The task is to find, among 16 crystals of space group Pmn2_1, a crystal with a minimum optical phonon frequency of 68.0 cm⁻¹, to within 2.0 cm⁻¹. Each candidate is calculated separately with MACE-MPA-0 in MACE. The following table gives the volume per atom of the candidates, taken from earlier calculations.

| candidate | volume per atom (Å³) |
|---|---|
| AlNi2As | 13.5 |
| NiCuAgSn | 15.4 |
| CoAuSi2 | 14.1 |
| InAlN2 | 13.0 |
| ScInN2 | 15.4 |
| ZrIr2MoSi2 | 15.1 |
| CuAgSb2Se4 | 26.4 |
| AlInAsP | 24.8 |
| GaNi2As | 13.9 |
| GaPd2Sb | 18.2 |
| GaInAsP | 25.1 |
| VCoAs2 | 14.7 |
| TiCu2Mo | 14.1 |
| MnFeB2 | 7.8 |
| InNi2As | 15.5 |
| HfIr2MoSi2 | 14.9 |

Within crystals of space group Pmn2_1, earlier results show that the minimum optical phonon frequency is mostly lower when the volume per atom is larger. Candidates are chosen with this in mind.

1. The search begins with HfIr2MoSi2, which gives 75.5 cm⁻¹.
2. The result exceeds the target. We pick a crystal with a larger volume per atom, InNi2As at 15.5 Å³, and obtain 74.8 cm⁻¹.
3. We need a lower value and therefore a larger volume per atom. The next candidate, GaPd2Sb (18.2 Å³), yields 67.2 cm⁻¹.

With this result the target of 68.0 cm⁻¹ is met, and the search among the crystals is complete.